This example asks at which biaxial strain in the (001) plane the mean nearest-neighbour distance of HfTiSi4 (Amm2) equals 2.60 Å, to within 0.01 Å. We answer it by calculations in VASP with PBE. Calculations are available only at the following settings: -3, -1.5, 0, +1.5 and +3 %.

Our starting point is 0 %, which gives 2.54 Å. The value so far is too low. Since stretching a crystal usually moves its atoms apart, the next setting should lie on the side this indicates, so we try +3 %. It gives 2.60 Å. That is close enough to 2.60 Å, and the search stops after two runs.